The target is a minimum direct gap of 2.73 eV for Ga4SeS3 (single layer), with a tolerance of 0.01 eV. The setting varied is the strain along the line at right angles to a shortest lattice vector under uniaxial stress. Each run uses r2SCAN in VASP. Calculations are available only at -1.6, -0.8, 0, +0.8 and +1.6 %.

A first calculation at 0 % yields 2.80 eV. The result is too high. A single run cannot show the direction. The next run is at -0.8 %, and it gives 2.85 eV. The last two runs define a straight line. It meets the target at about +1.12 %. The next run is at +0.8 %, the nearest available setting, and gives 2.73 eV. The result matches the target of 2.73 eV within the tolerance. No further run is needed.